Problem: find a crystal among 9 films with (100) faces that contain tin with an ionisation energy of 5.07 eV, within 0.10 eV. Method: calculate the ionisation energy with r2SCAN in GPAW, candidate by candidate. The band gap of the candidates, from earlier calculations, is as follows.

```
candidate        crystal structure              film  band gap (eV)
SnPb2Te2Se(100)               Imm2             4.4 Å            1.1
SnPbTeS(100)                  Pmmn             8.7 Å            0.7
Si2Sn(100)                   I-4m2   4.1 Å, H-capped            1.6
HfSnO4(100)                 P2_1/m            11.3 Å            2.7
Ge2Sn(100)                    C2/m  18.9 Å, H-capped            0.2
SnPbTeSe(100)               P4/nmm             8.8 Å            0.8
Sn3TeSe2(100)                 Immm             4.4 Å            0.9
Si3GeSn2(100)                 Imm2   4.1 Å, H-capped            1.5
SnO2(100)                     Pbcn             4.7 Å            1.9
```

For films with (100) faces that contain tin, earlier results show that band gap and ionisation energy mostly rise together: a larger band gap usually means a higher ionisation energy. The choice follows from this. For the first candidate, SnPb2Te2Se(100), the calculation gives 4.55 eV. The result is below the target. We therefore turn to a crystal with a larger band gap, namely Si3GeSn2(100) (1.5 eV), and obtain 4.90 eV. From a straight line through the two latest results, we expect the target near a band gap of 1.7 eV. The nearest remaining candidate is Si2Sn(100), with 1.6 eV, which gives 4.95 eV. Since the value is too low, we choose SnO2(100), whose band gap is larger, at 1.9 eV. Its result is 8.24 eV. The search therefore ends without a match. Taken together, the results so far and the rule that guided the search place the band gap of the wanted crystal between 1.6 eV and 1.9 eV, yet none of the untried candidates falls in that range. The nearest value came from Si2Sn(100), at 4.95 eV. This conclusion rests on four runs.